Which of the 12 crystals that contain nickel has a volume per atom of 14.618 Å³, to within 0.200 Å³? Calculations with rSCAN in VASP 6.6.1 answer this, taking one candidate at a time. The following table gives the known mean atomic mass of all candidates.

| candidate | structure | mean atomic mass (u) |
|---|---|---|
| NiRu | P4/mmm | 79.88 |
| Ni2AuSn | Heusler | 108.27 |
| Ni3Pt | Cu3Au type | 92.79 |
| NiPtSi | half-Heusler | 93.95 |
| ZnNi2O4 | spinel | 35.25 |
| FeNi3 | Cu3Au type | 57.98 |
| NiAu2Sn | Heusler | 142.84 |
| NiPdPt2Si2 | P-4m2 | 101.91 |
| YNi5 | P6/mmm | 63.73 |
| HfNi2Si2 | I4/mmm | 70.41 |
| NiCuSnBi | P3m1 | 112.48 |
| Co2Ni6Si3Ge | P3m1 | 52.24 |

The choice is guided by earlier results for crystals that contain nickel, in which a higher mean atomic mass was mostly accompanied by a larger volume per atom.

1. The first candidate is NiAu2Sn, with a volume per atom of 16.848 Å³.
2. The value is above the target, which calls for a lower mean atomic mass. NiCuSnBi, at 112.48 u, gives 19.055 Å³.
3. The result for NiCuSnBi moved away from the target, contrary to the rule of thumb, so the mean atomic mass does not determine the outcome alone. The search continues. Since the value lies above the target, YNi5 is chosen for its lower mean atomic mass of 63.73 u. It yields 13.184 Å³.
4. A linear estimate gives about 75.64 u for the mean atomic mass required. Among the candidates not yet calculated, NiRu is closest at 79.88 u. Its result is 12.043 Å³.
5. Deviation: the result for NiRu lies further from the target, although its mean atomic mass suggested otherwise. The mean atomic mass is not decisive by itself. The search is continued. Since the value lies below the target, NiPdPt2Si2 is chosen for its higher mean atomic mass of 101.91 u. It yields 14.660 Å³.

The tolerance is met, and this crystal is the one looked for. The search took five runs.